To find the strain along [110] under uniaxial stress giving SiO2 (rutile) a transverse strain of −0.39 % (tolerance 0.04 %), a series of BKS calculations was carried out in LAMMPS. The settings open to calculation are limited to -2, -1, +1 and +2 %.

The search begins at +1 %, which gives −0.19 %.

At this stage the result is too high. It is known that a crystal that is stretched in one direction usually shrinks across it, so the search moved to +2 %, which gave −0.38 %.

This meets the target within the tolerance, so the search is complete after two runs.